Reaching a chosen minimum direct gap in NaHO (Cmcm) by adjusting strain along [010] under uniaxial stress

Calculations with HSE06@PBE in GPAW are used to determine the strain along [010] under uniaxial stress at which the minimum direct gap of NaHO (Cmcm) comes to 4.67 eV, within a tolerance of 0.01 eV. Before these calculations, the crystal structures had been relaxed with a different method, namely PBE. In answering it, we can draw only on calculations at -4.5, -3, -1.5 and 0 %, the settings at which runs are possible.

The search opens with a run at -4.5 %, and the result is 4.72 eV.

An extreme setting was used for the first run, and the value it produced is too high. This leaves settings on one side only, and the natural next step is -1.5 %. That run gives 4.63 eV.

If the last two results are joined by a straight line, the target falls at about -2.8 %. The closest setting on offer is -3 %, which gives 4.67 eV.

At -3 % we obtain 4.67 eV, close enough to 4.67 eV, so the search is complete after three runs.